We are looking among 11 crystals that contain tin for one with a Debye temperature of 618 K, give or take 20 K. Each candidate is calculated separately with PBEsol in Quantum ESPRESSO. The mean atomic mass of each candidate is already known and listed here.

| candidate | mean atomic mass (u) |
|---|---|
| Cd3SnS4 (P4/mmm) | 73.02 |
| Sn3PbTe4 (Pm-3m) | 134.22 |
| ZrHf2SnO8 (Pmmm) | 57.91 |
| SiGe2SnO8 (P2/m) | 35.00 |
| SnSO (Imma) | 55.59 |
| Si2GeSn (P-4m2) | 61.88 |
| HfNi2Sn (Heusler) | 103.65 |
| Si3Sn (P3m1) | 50.74 |
| CuAgSn2 (P-3m1) | 102.21 |
| Ba2TiSnO6 (P4mm) | 53.72 |
| SiSn2 (I4_1/amd) | 88.50 |

Among crystals that contain tin, a higher mean atomic mass has mostly gone with a lower Debye temperature in earlier results. That guides which candidate we try. Starting with Cd3SnS4, we get 293 K. Below the target, so a lower mean atomic mass is next: SiGe2SnO8 with 35.00 u. Result: 719 K. A linear estimate through the last two points suggests a mean atomic mass near 44.01 u. Si3Sn, with 50.74 u, is the nearest candidate left, and it gives 393 K. After three runs, the picture is this: the rule points to a mean atomic mass somewhere from 35.00 u to 50.74 u, and we have no untried candidate inside that range. The nearest result came from SiGe2SnO8, with 719 K.